The target is an elastic constant C11 of 212 GPa, within 10 GPa, among 9 crystals of space group P4/mmm. Each candidate's elastic constant C11 is calculated in turn with PBEsol in VASP 6.6.1. Previous calculations provide the mean nearest-neighbour distance for all candidates, as follows:

| candidate | mean nearest-neighbour distance (Å) |
|---|---|
| Zr2NiAg | 2.79 |
| ZnCdSn2O4 | 2.38 |
| BaZrAl2O6 | 2.00 |
| ScPb2SbO6 | 2.16 |
| Rb2TaNbO6 | 2.18 |
| MnZn2Au | 2.64 |
| ZrMoCN | 2.21 |
| Hg2Pd | 2.78 |
| Ti2Al5Mo | 2.74 |

The choice of candidates rests on earlier results for crystals of space group P4/mmm: those with a larger mean nearest-neighbour distance mostly have a lower elastic constant C11.

The first candidate is ZrMoCN, with an elastic constant C11 of 588 GPa. The value is too high, so a larger mean nearest-neighbour distance is needed. Zr2NiAg, at 2.79 Å, gives 141 GPa. A straight line through the last two results puts the target at a mean nearest-neighbour distance of about 2.70 Å. Of those left, Ti2Al5Mo comes nearest (2.74 Å), and it gives 177 GPa. A linear estimate through the last two results puts the mean nearest-neighbour distance at about 2.69 Å. The nearest remaining crystal, MnZn2Au at 2.64 Å, gives 214 GPa. This is the crystal I was looking for, so the search ends here.